# Using the biaxial strain in the (010) plane to reach a given density for TaWMo2Se8 (Pmm2)

Using tblite with GFN1-xTB, we search for the biaxial strain in the (010) plane at which the density of TaWMo2Se8 (Pmm2) equals 8.824 g/cm³ within 0.040 g/cm³. The set of available settings is limited to -2.4, -1.2, 0, +1.2 and +2.4 %.

The first calculation is made at 0 % and gives 8.622 g/cm³.

The value so far is too low. Since stretching a crystal usually lowers its density, the next setting should be -1.2 %, which gives 8.807 g/cm³. The target of 8.824 g/cm³ is met within the tolerance, and the search ends here.